This search looks for the biaxial strain in the (001) plane at which the minimum direct gap of ScAlGaN3 (I4mm) comes to 0.53 eV, within 0.01 eV, using LDA in CP2K 2026.2. The search is limited to the settings -3, -2, -1 and 0 %.

At 0 %, the first calculation yields 0.65 eV. Because the first run already sits at an extreme setting and its value is too high, the search can only move in one direction. The next run takes -2 % and yields 0.58 eV.

The last two runs, joined by a straight line, point to roughly -3.4 %. At -3 %, the nearest available setting, the result is 0.54 eV. That is within the tolerance, which ends the search after three runs.

All runs described above appear in the table below, in the order in which they ran.

```
strain (%)  minimum direct gap (eV)
0                              0.65
-2                             0.58
-3                             0.54
```